Among 10 yttrium-doped crystals, I searched for one with a change in volume per atom within 0.20 % of 3.06 %, calculating the candidates one at a time with r2SCAN in VASP 6.6.1.

The table below lists the distance to the site's neighbours of each candidate, taken from earlier calculations.

| candidate | crystal structure | defect | mean distance to neighbours (Å) |
|---|---|---|---|
| La2TaNbO8 | P2 | Y-doped, cell of 24 atoms | 2.42 |
| MgZn3O4 | P3m1 | Y-doped, cell of 32 atoms | 2.13 |
| NbSiC2 | P3m1 | Y-doped, cell of 36 atoms | 2.36 |
| TiPtGe | half-Heusler | Y-doped, cell of 24 atoms | 2.72 |
| BaO2 | I4/mmm | Y-doped, cell of 24 atoms | 2.57 |
| LaB3O6 | C2/c | Y-doped, cell of 40 atoms | 2.54 |
| ZrHfO4 | Pban | Y-doped, cell of 24 atoms | 2.28 |
| MgZnCd2O4 | Pm | Y-doped, cell of 32 atoms | 2.15 |
| Au | fcc | Y-doped, cell of 27 atoms | 2.95 |
| Zr3HfO8 | Amm2 | Y-doped, cell of 24 atoms | 2.29 |

I relied on a trend seen in earlier results for yttrium-doped crystals: where the distance to the site's neighbours is larger, the change in volume per atom mostly falls.

The first candidate is Y-doped NbSiC2, and its change in volume per atom comes out as 1.71 %. That is too low, so I turned next to a crystal with a smaller distance to the site's neighbours: Y-doped MgZnCd2O4, whose distance to the site's neighbours is 2.15 Å. It gives 2.99 %. This crystal is the one I was looking for.